The aim was an effective hole mass of 4.289 mₑ for Bi2IBrCl4 (single layer), within 0.040 mₑ, by adjusting the biaxial strain in its plane. All runs were GLLB-SC calculations in GPAW. Bear in mind that the structures were relaxed with a different method, PBEsol, before these runs. I should mention that I'm limited to 0, +0.5, +1 and +1.5 %, and runs at any other setting aren't possible.

I started at 0 %, which gave 3.442 mₑ.

The opening run took the setting at one limit of the range and fell short. Every remaining candidate therefore lay on one side, and +0.5 % came next, giving 3.688 mₑ.

Fitting a straight line to the last two runs points to about +1.72 %. The run at +1.5 %, as close to that as the settings allow, gave 4.302 mₑ.

That falls within the tolerance, so no further runs were needed.